### Selection among films that contain sulfur by surface energy

Among 11 films that contain sulfur, which one has a surface energy of 0.11 J/m², to within 0.02 J/m²? Candidates are calculated one after the other with CHGNet 0.3.0 in the chgnet package.

The following table gives the mean nearest-neighbour distance of each candidate, taken from previous calculations.

| candidate | crystal structure | film | mean nearest-neighbour distance (Å) |
|---|---|---|---|
| GaAuTeS(11-20) | R3m | 8.5 Å | 2.4032 |
| NaBiS2(11-20) | R-3m | 6.1 Å | 2.7638 |
| GaMo4S8(001) | F-43m | 9.8 Å | 2.3283 |
| LaSO(110) | Cmce | 8.0 Å | 2.2062 |
| K2S(111) | antifluorite | 4.3 Å | 3.2940 |
| MgCdHg3S5(100) | Imm2 | 6.2 Å | 2.5002 |
| Pd4S(100) | P-42_1c | 5.2 Å | 2.3055 |
| AlGaS3(001) | C2/m | 20.6 Å | 2.2970 |
| CoS2(001) | Pa-3 | 8.1 Å | 2.1658 |
| PbS(110) | rock salt | 10.6 Å | 2.8668 |
| ZnS(10-10) | P6_3mc | 4.4 Å | 2.2188 |

Previous calculations on films that contain sulfur show a tendency for the surface energy to be lower when the mean nearest-neighbour distance is larger. This tendency informs the choice of the next candidate.

NaBiS2(11-20) is taken as the first candidate. The calculated surface energy is 0.21 J/m².

Since the result exceeds the target, the next candidate should have a larger mean nearest-neighbour distance. PbS(110), at 2.8668 Å, is selected and yields 0.19 J/m².

On a linear estimate from the last two results, the target corresponds to a mean nearest-neighbour distance of about 3.2788 Å. The candidate nearest to this is K2S(111), at 3.2940 Å, and the calculation gives 0.12 J/m².

This crystal is therefore the one sought, and the search ends after three runs.